Sought: which of 12 crystals that contain copper has a mean nearest-neighbour distance of 1.89 Å, within 0.03 Å. The mean nearest-neighbour distance is calculated with PBEsol in VASP, one candidate at a time. Each candidate's mean atomic mass is known from the start. The values are as follows.

| candidate | mean atomic mass (u) |
|---|---|
| Cu6PtIr3 (P-6m2) | 115 |
| In2NiCu2Ag3 (R3m) | 92 |
| TaCu2Rh (P4/mmm) | 103 |
| HfCuPbO4 (I4mm) | 73 |
| Ba2CuAgO3 (Cm) | 71 |
| CuPtSn2 (P-3m1) | 124 |
| CuAg2Sn (Pmn2_1) | 99 |
| ScInCu2O4 (R-3m) | 44 |
| CuRuBC (Amm2) | 47 |
| GaCuHg2S4 (Ama2) | 83 |
| CuPN2 (I-42d) | 31 |
| ZrCu2P2 (P-3m1) | 56 |

Earlier results for crystals that contain copper show that those with a higher mean atomic mass mostly have a larger mean nearest-neighbour distance. This was used to guide the choice.

CuPN2 is calculated first. Its mean nearest-neighbour distance comes out as 1.76 Å. Since the last value falls short of the target, a candidate with a higher mean atomic mass is chosen. ScInCu2O4 (44 u) gives 1.90 Å. With this, a crystal matching the target of 1.89 Å is identified. The search ends here.